Our question is simple to state: what pressure brings the density of GaAlSb2 (P-4m2) to 4.876 g/cm³, to within 0.020 g/cm³? Calculations with PBE in VASP 6.6.1 will tell us. Runs are available at 0, 1, 2 and 4 GPa and at no other settings.

Starting at 1 GPa, the calculation returns 4.782 g/cm³.

A value that is too low can be corrected with some basic physics: pressure raises the density. So we move to 2 GPa. This gives 4.872 g/cm³. We are now close enough to the target of 4.876 g/cm³, and the search is complete after two runs.